## Finding the pressure that gives SiGe (C2/c) a prescribed lattice parameter c

Calculations with Tersoff in LAMMPS are used to determine the pressure at which the lattice parameter c of SiGe (C2/c) equals 6.7869 Å, within 0.0020 Å. Calculations can be carried out at the following settings only: 0, 0.5, 1, 1.5 and 2 GPa.

A first run is made at 0 GPa, and a value of 6.7993 Å is obtained. The next setting is fixed by the observation that pressure usually shortens the lattice parameters. As the present value is too high, the run is made at 0.5 GPa. It gives 6.7865 Å. The required value, 6.7869 Å, is reproduced within the tolerance, and the search is concluded. From interpolation between the runs, the setting for exactly 6.7869 Å is estimated to be about 0.484 GPa.